Finding the biaxial strain in the (001) plane that gives YSc2In2N5 (Cm) a wanted density

For YSc2In2N5 (Cm), the density is to be brought to 6.364 g/cm³, within 0.010 g/cm³, by choosing the biaxial strain in the (001) plane. Calculations with PBE in VASP at different settings settle the question. Calculations are available only at -3, -2, -1 and 0 %, so the answer has to be chosen from among these settings.

At 0 %, the first run gives a value of 6.206 g/cm³. We know that stretching a crystal usually lowers its density. With the value so far too low, this tells us to continue with −2 %, and that run yields 6.359 g/cm³. This meets the target of 6.364 g/cm³ within the tolerance, which ends the search.